Goal: a uniaxial stress of 2.2 GPa for MgZnW2O8 (P2), within 0.5 GPa, by adjusting the strain along [001] under uniaxial stress. All runs use PET-OMAD-S+D3(BJ) in UPET. Runs are possible at -2.4, -1.2, +1.2 and +2.4 %, and at no settings outside this list.

Starting at -2.4 %, I get -5.1 GPa. The value so far is too low. Since more stretching needs more tensile stress, I moved to -1.2 %, which gave -2.5 GPa.

Drawing a straight line through the last two points, I expect the target at about +1.0 %. The run at +1.2 %, the nearest setting, gives 2.5 GPa. That is within the tolerance, so the search stops here.